Among 11 films that contain zinc, I searched for one with a minimum direct gap of 2.1 eV, within 0.1 eV. The calculations used PBEsol in the unnamed plane-wave code, one candidate per run.

Earlier calculations give the mean nearest-neighbour distance of each candidate. Here they are:

```
candidate          crystal structure                    film  mean nearest-neighbour distance (Å)
ZnBe2CdTe3Se(010)                 Cm                   6.2 Å                               2.3709
Zn2Cd2TeS3(11-20)               P3m1                   4.0 Å                               2.3365
Zn2SiO4(010)                    Pbam                  14.0 Å                               1.8366
ZnO(100)                    P4_2/mnm                   5.5 Å                               1.8611
ZnHg4Te4Se(11-20)                R3m                   9.0 Å                               2.6665
ZnSiSb2(11-20)                   R3m                   4.3 Å                               2.5173
Zn5Se2S3(11-20)                  R3m                   3.9 Å                               2.2633
ZnGeO3(10-11)                    R-3                   8.2 Å                               1.8246
ZnSnO3(001)                        –  12 Å, O at the surface                               1.9450
ZnSb(001)                       Pbca                   8.1 Å                               2.5820
Zn4BeTe2Se3(100)                Imm2                   4.0 Å                               2.3577
```

I went by a trend seen in earlier results for films that contain zinc. Those with a larger mean nearest-neighbour distance mostly have a smaller minimum direct gap. The first candidate is Zn2Cd2TeS3(11-20). Its minimum direct gap comes out as 2.6 eV. Too high, so I picked ZnSiSb2(11-20), whose mean nearest-neighbour distance is larger at 2.5173 Å. Its result is 0.7 eV. From the last two runs, a linear estimate gives a mean nearest-neighbour distance of roughly 2.3841 Å. ZnBe2CdTe3Se(010) has 2.3709 Å, the nearest of those left. The result is 1.7 eV. The last two results, on a straight line, reach the target at a mean nearest-neighbour distance near 2.3123 Å. Among the candidates left, Zn4BeTe2Se3(100) is nearest with 2.3577 Å. It comes out at 2.1 eV. So this is the crystal that meets 2.1 eV.